### Adjustment of the share of Tl replaced by Cs for a chosen band gap of Tl2SnCl6 (Fm-3m)

This section determines the share of Tl replaced by Cs at which Tl2SnCl6 (Fm-3m) has a band gap of 2.405 eV, to within 0.020 eV, using PBEsol calculations in the unnamed plane-wave code. I could run the calculations only at the following settings: 0, 25, 50, 75 and 100 %.

A first run at 75 % resulted in 2.516 eV.

Too high a value and no indication of direction led to a second run, at 25 %, which yielded 2.348 eV.

A linear estimate from the last two results puts the target near 42 %. I used the closest available setting, 50 %, which gave 2.446 eV.

This search found no suitable setting. For the neighbouring settings 25 % and 50 %, the results lie on either side of 2.405 eV, each outside the tolerance. I take 50 %, at 2.446 eV, as the closest, and linear interpolation suggests about 40 %.